## Computational screening of crystals of three elements by minimum direct gap

We seek, among 9 crystals of three elements, a crystal whose minimum direct gap equals 2.514 eV to within 0.300 eV. Each candidate is computed in turn with HSE06+D4 in the unnamed code. Before the present calculations, each structure was relaxed with PBEsol.

Known values of mean atomic mass for all candidates are given in the following table.

| candidate | structure | mean atomic mass (u) |
|---|---|---|
| Al2SiO5 | P-1 | 20.3 |
| HgCdTe2 | P3m1 | 142.1 |
| Mg2BrCl3 | P-6m2 | 39.1 |
| Ga7SbAs6 | R3m | 75.7 |
| Al2SiO5 | C2/c | 20.3 |
| In2CS | P3m1 | 68.4 |
| Ga3In2N5 | R3m | 50.9 |
| Al2SiO5 | Cmcm | 20.3 |
| Ga4SbP3 | R3m | 61.7 |

Earlier results for crystals of three elements indicate that those with a higher mean atomic mass mostly have a smaller minimum direct gap, which is used to guide the search.

We begin with Ga7SbAs6, obtaining 0.462 eV. A lower mean atomic mass is needed, and Ga3In2N5 (50.9 u) is calculated next, returning 1.249 eV. Since the value is too low, Mg2BrCl3 is tried next, having a lower mean atomic mass of 39.1 u. It yields 4.201 eV. The search concluded without a match. Based on the results obtained and the rule guiding the selection, the desired crystal should have a mean atomic mass between 39.1 u and 50.9 u, yet none of the remaining untried candidates falls within this range. The closest computed value, 1.249 eV, was found for Ga3In2N5.